We're searching for the pressure that gives AlRh (CsCl type) a density of 8.263 g/cm³, plus or minus 0.020 g/cm³, by running PET-MAD-S 1.6 in UPET 0.3.1 at several settings. Runs exist for 0, 2.5, 5, 7.5 and 10 GPa. Those are the only settings we can pick from.

At 0 GPa, the first calculation comes out at 8.144 g/cm³. The current value is too low. It is known that pressure raises the density. Following that, the next setting is 5 GPa, with a result of 8.371 g/cm³. Using a straight line through the two latest runs, we'd expect the target at about 2.6 GPa. We run the nearest setting, 2.5 GPa, and get 8.260 g/cm³. So the result falls within the tolerance, and the search is finished after three runs.

The runs from the steps above are collected in the table below, in order.

```
pressure (GPa)  density (g/cm³)
0                         8.144
5                         8.371
2.5                       8.260
```